# Screening crystals of three elements for a target transverse speed of sound

Search among 11 crystals of three elements for a transverse speed of sound of 2.7 km/s, tolerance 0.1 km/s. Method: PET-OMat-S in UPET 0.3.1, one candidate per run.

Earlier calculations give the mean nearest-neighbour distance of each candidate:

| candidate | mean nearest-neighbour distance (Å) |
|---|---|
| Sc3SnN (Pm-3m) | 2.417 |
| NbPtSi2 (P4/mmm) | 2.681 |
| Ta2VC3 (Immm) | 2.177 |
| Zn4HgTe5 (I-4) | 2.699 |
| La2ZnAg (P4/mmm) | 3.263 |
| TiCuW (P4/nmm) | 2.644 |
| Fe2WB4 (Immm) | 1.942 |
| Al6Cu2Pt (P-3m1) | 2.515 |
| ZnGeN2 (I-42d) | 1.928 |
| MgPbS2 (P4/mmm) | 2.848 |
| AlPtIr (P3m1) | 2.548 |

The choice follows a trend seen in earlier results. For crystals of three elements, those with a larger mean nearest-neighbour distance mostly have a lower transverse speed of sound.

Ta2VC3 is calculated first and gives 3.9 km/s. Too high. Next is a crystal with a larger mean nearest-neighbour distance: Zn4HgTe5, at 2.699 Å. It gives 1.8 km/s. The last two results, on a straight line, point to a mean nearest-neighbour distance of about 2.475 Å. Al6Cu2Pt (2.515 Å) is nearest and gives 2.7 km/s. This is the crystal in question, and the search is done.